# Identification of a crystal with a specified band gap among crystals that contain lead

A band gap of 2.95 eV, within 0.09 eV, is to be found among 10 crystals that contain lead. Calculations with PBEsol in VASP are carried out for one candidate at a time.

From earlier calculations, the formation energy is known for each of the candidates. The table below gives these values.

| candidate | structure | formation energy (eV/atom) |
|---|---|---|
| ZnSn2PbO6 | R3 | -1.49 |
| Hg3Pb2Se5 | I-4m2 | -0.21 |
| ZrSnPb2O6 | R3m | -2.09 |
| GeSnPb4C4 | Imm2 | 1.17 |
| Si3PbC4 | R3m | 1.05 |
| TiSnPb2O6 | I4/m | -1.95 |
| Y2MnFePb2 | P-4m2 | -0.12 |
| ThPb3 | Cu3Au type | -0.28 |
| Pb5Te4Se | R-3m | -0.40 |
| MgSnPbBr6 | P312 | -1.13 |

Among crystals that contain lead, earlier results indicate that the band gap is mostly smaller where the formation energy is higher. The candidates are selected with this in mind. A value of 0.00 eV results for Y2MnFePb2, the first candidate. To raise the result, a crystal with a lower formation energy is required, and ZrSnPb2O6, with -2.09 eV/atom, is selected. It gives 2.95 eV. With this, the crystal that was sought has been found.